# Search among crystals of space group I-4m2 by band gap

This section searches 16 crystals of space group I-4m2 for one with a band gap of 3.82 eV, within 0.10 eV, calculating one candidate at a time with HSE06 in VASP 6.6.1. Structural relaxation preceded the calculations and was done with PBEsol.

The mean atomic mass, already known, is listed for each candidate below.

```
candidate    mean atomic mass (u)
In2BAs2P                       70
Al2In3Sb5                     101
Ga4InAs5                       77
AlGa2N3                        35
ZrHfS4                         66
Zn3Te2Se                       88
ZnCd2Te3                      112
Al2InAsP2                      51
AlIn2As2P                      73
Y2VPO8                         32
Ga2InSbN2                      67
LiCr4BiO8                      39
Al5In2As7                      64
Cu2AgCl3                       57
MgPb4Te3Se2                   139
Cd5TeSe4                      101
```

For crystals of space group I-4m2, earlier results point to a trend: a higher mean atomic mass mostly comes with a smaller band gap. The choice of candidates follows it.

A first calculation, for Zn3Te2Se, yields a band gap of 2.11 eV.

This is too low, so a crystal with a lower mean atomic mass comes next: Al2InAsP2, whose mean atomic mass is 51 u. It gives 2.25 eV.

The next candidate, Y2VPO8, has a lower mean atomic mass (32 u), as the last result was too low. It gives 4.68 eV.

Linear estimate from the last two results: a mean atomic mass of about 39 u. Nearest among those left is LiCr4BiO8 with 39 u. Its result is 3.19 eV.

From a linear estimate through the last two results, the target lies near a mean atomic mass of 36 u. The closest remaining candidate is AlGa2N3, at 35 u, which gives 3.77 eV.

That is close enough to 3.82 eV, so the search stops after five runs.